The question considered here is at which strain along [001] under uniaxial stress the volume per atom of Au2P3 (C2/m) reaches 19.459 Å³, to within 0.010 Å³. It is answered by calculations with PET-OMat-S in UPET 0.3.1. It should be understood that results can be obtained solely at 0, +1.5, +3 and +4.5 %.

A first calculation at 0 % yields 19.364 Å³. The value obtained so far is too low. Since stretching a crystal usually gives it more volume, the next run is made at +3 %, which gives 19.560 Å³.

A linear estimate from the last two results places the target near +1.5 %. The run is therefore made at +1.5 %, the closest setting available, and yields 19.459 Å³. This result agrees with the target of 19.459 Å³ within the tolerance, and the search ends after three runs.